At which biaxial strain in the (0001) plane does the in-plane stress of ZnPbNCl (P3m1) reach 1.634 GPa, within 0.200 GPa? Runs with rev-vdW-DF2 in VASP answer this. The choice is limited to -3, -1.5, +1.5 and +3 %, since calculations are possible at these settings and at no others.

Starting at +3 %, the result is 2.291 GPa.
It is known that more stretching needs more tensile stress. Because the current value is too high, the next run used −1.5 % and obtained −1.416 GPa.
By a straight line through the last two runs, the target lies at about +2.2 %. Taking the nearest setting, +1.5 %, the result is 1.223 GPa.
The search ends without a match. The target of 1.634 GPa lies between the results for +1.5 % and +3 %, which are adjacent settings, yet both miss the tolerance. Of the two, +1.5 % comes closest with 1.223 GPa. Linear interpolation puts the target near +2.1 %.